**Finding the biaxial strain in the (001) plane that gives AlGaIn4As6 (Cm) a chosen in-plane stress**

At what biaxial strain in the (001) plane does the in-plane stress of AlGaIn4As6 (Cm) reach 2.07 GPa, within 0.20 GPa? Calculations with r2SCAN in VASP 6.6.1 answer this. The choice of setting is limited to -1.6, -0.8, +0.8 and +1.6 %.

Start at -0.8 %. This gives -1.06 GPa. The result is too low, and more stretching needs more tensile stress. So +0.8 % is the next setting. It yields 1.02 GPa. The linear estimate from the last two runs is about +1.61 %. We take +1.6 %, the nearest available, and obtain 1.99 GPa. Close enough to the target of 2.07 GPa. The search ends after three runs.